Density of CsRb2ScF6 (I4/m) as a function of biaxial strain in the (110) plane

CsRb2ScF6 (I4/m): vary biaxial strain in the (110) plane until the density is 3.800 g/cm³ (tolerance 0.009 g/cm³). Calculated with r2SCAN using VASP 6.6.1. Runs are available only at -2.4, -1.2, 0, +1.2 and +2.4 %.

First run at 0 % gives 3.753 g/cm³. -2.4 % was chosen next because stretching a crystal usually lowers its density and the value so far is too low. It gives 3.843 g/cm³.

Estimate by straight line: -1.3 %. Next run at -1.2 %: 3.798 g/cm³. That meets the tolerance. No further runs needed.